**Tuning the heat capacity at 300 K of NiSi2 (fluorite) through the pressure**

We want to find the pressure at which the heat capacity at 300 K of NiSi2 (fluorite) reaches 20.77 J/(K·mol of atoms), within 0.06 J/(K·mol of atoms). To answer this, we run PET-OMAD-S calculations in UPET. Only the following settings can be computed: 0, 4, 8, 12 and 16 GPa.

A first run at 0 GPa gives a value of 21.84 J/(K·mol of atoms). Too high at the first, end-of-range setting. That leaves settings on one side only. The next, 8 GPa, gives 21.05 J/(K·mol of atoms). A straight line through the last two runs reaches the target at about 10.8 GPa. The nearest setting available is 12 GPa, which gives 20.79 J/(K·mol of atoms). That lies close enough to the target of 20.77 J/(K·mol of atoms), and the search is complete after three runs.